### Determination of the biaxial strain in the (0001) plane at which GaInSbN (R3m) attains a target volume per atom

The question addressed was at which biaxial strain in the (0001) plane the volume per atom of GaInSbN (R3m) attains 21.91 Å³, within 0.04 Å³. It was answered by PBEsol calculations performed with Quantum ESPRESSO 7.5. Runs are available at -1, 0, +1 and +2 % only.

At -1 %, a value of 21.06 Å³ was obtained in the first run.

So far the result is too low. It is known that stretching a crystal usually gives it more volume. Accordingly, +1 % is chosen as the next setting, and 21.62 Å³ is obtained.

A straight line through the last two runs reaches the target at about +2.0 %. The nearest available setting, +2 %, was used next and gave 21.92 Å³.

The search was concluded at +2 %, where 21.92 Å³ meets the target of 21.91 Å³. Altogether, three runs were needed.